Question: which of 11 crystals that contain indium has a Debye temperature of 212.1 K, within 10.0 K? The Debye temperature is calculated with PBEsol in the unnamed plane-wave code, one candidate at a time. The following table gives the mean atomic mass, known beforehand, for every candidate.

```
candidate,mean atomic mass (u)
Ga2InP3 (P6_3mc),57.9
YGaInN3 (P3m1),52.6
GaInAg2Te4 (I-4),113.8
Ga2In3P5 (Imm2),63.9
Zn2In2Se3S (P4/mmm),78.7
InAuSn2 (P4/mmm),137.3
GaIn4P5 (R3m),68.4
Na2GaInS4 (I-4),44.8
ScInN2 (P3m1),46.9
ScAl2InN4 (P3m1),33.7
AlIn2BiAs2 (Cm),102.6
```

Among crystals that contain indium, a higher mean atomic mass mostly goes with a lower Debye temperature, according to earlier results. The choice of the next candidate follows this trend.

Run 1: InAuSn2, Debye temperature 102.3 K. The result is too low. GaInAg2Te4, with a lower mean atomic mass of 113.8 u, follows and gives 173.8 K. From the last two results, a linear estimate places the target at a mean atomic mass of about 101.2 u. The candidate nearest to this is AlIn2BiAs2, with a mean atomic mass of 102.6 u. It gives 218.1 K. With a deviation from 212.1 K inside the tolerance, this crystal is the one sought.